# The biaxial strain in the (110) plane at which MnAl (CsCl type) attains a specified mean nearest-neighbour distance

This brief records a search for the biaxial strain in the (110) plane that brings the mean nearest-neighbour distance of MnAl (CsCl type) to 2.6074 Å, to within 0.0007 Å, using r2SCAN as implemented in the unnamed code. Calculations are available only at the following settings: -0.5, 0, +0.5 and +1 %.

A first calculation is made at 0 %, with the result 2.6205 Å. At this stage the result is too high. It is known that stretching a crystal usually moves its atoms apart. The search therefore moves to -0.5 %, where the value is 2.6074 Å. The value is sufficiently close to the target of 2.6074 Å, and the search is complete after two runs.